At which biaxial strain in the (001) plane does the volume per atom of BaBiClO2 (Cmcm) reach 21.04 Å³, within 0.06 Å³? We answer this with calculations using LDA in the unnamed plane-wave code. For this question, the runs are limited to -2, -1, 0, +1 and +2 %. Other settings cannot be computed here.

We start at 0 % and get 20.42 Å³. Our result is too low, so we need to move the setting. We know that stretching a crystal usually gives it more volume. That points us to +1 %, which gives 20.74 Å³. Following a straight line through the last two runs, the target should be at about +1.9 %. So we try +2 %, the nearest available setting, and get 21.07 Å³. Good, that lies within the tolerance of the target value. The search ends here.